# Finding the strain along [010] under uniaxial stress at which Al2O3 (C2/m) has the desired minimum direct gap

This search concerns Al2O3 (C2/m): which strain along [010] under uniaxial stress brings its minimum direct gap to 4.396 eV, within 0.020 eV? Each run is a calculation with PBE in VASP 6.6.1. Calculations are possible at 0, +1.5, +3 and +4.5 % and at no other settings.

Starting at +3 %, the result is 4.516 eV. The result exceeds the target. To find which way to go, a further run is made at +1.5 %, which gives 4.628 eV. From a straight line through the last two points, about +4.6 % is expected to meet the target. The nearest setting is +4.5 %, and it gives 4.399 eV. Since this is within the tolerance, the search is closed, having taken three runs in total.

For reference, the runs are collected in the following table in the order carried out.

```
strain (%)  minimum direct gap (eV)
3                             4.516
1.5                           4.628
4.5                           4.399
```